## Which share of O replaced by N brings LaScSi2O7 (C2) to the desired maximum gap near the Fermi level

The question was at which share of O replaced by N the maximum gap near the Fermi level of LaScSi2O7 (C2) comes to 3.807 eV, within 0.400 eV. I answered it by calculations with PBE in VASP. As it stands, we can compute results at 0, 4.76, 7.14 and 14.29 % and at no other settings.

The first run, at 14.29 %, gave 2.706 eV. 7.14 % was tried next, because the first run, made at the end of the range of settings, gave a value that was too low and left candidates on one side only. It gave 2.774 eV. This was a step in the right direction but not a sufficient one, so I went on to 0 %. It gave 4.578 eV. Drawing a straight line through the last two results, one arrives at about 3.1 %. The closest setting available is 4.76 %, and it gave 2.811 eV. Neither 0 % nor 4.76 % gives a result within the tolerance, although these two settings are neighbours and their results lie on either side of 3.807 eV. Of the two, 0 % comes closest with 4.578 eV. Interpolating linearly between them would put 3.807 eV at about 2.1 %.